For Ba3HfTi2O9 (Amm2), the biaxial strain in the (100) plane giving a density of 6.718 g/cm³ within 0.010 g/cm³ is located with MACE-MPA-0 calculations in MACE 0.3.16. The accessible settings are limited to -2.25, -1.5, -0.75 and 0 %.

Starting at 0 %, the result is 6.635 g/cm³.

The result is too low. It is known that stretching a crystal usually lowers its density, which points to -1.5 %. The run at -1.5 % gives 6.778 g/cm³.

A straight line through the last two runs reaches the target at about -0.87 %. The nearest available setting, -0.75 %, gives 6.713 g/cm³.

This is within tolerance of the target, and the search ends.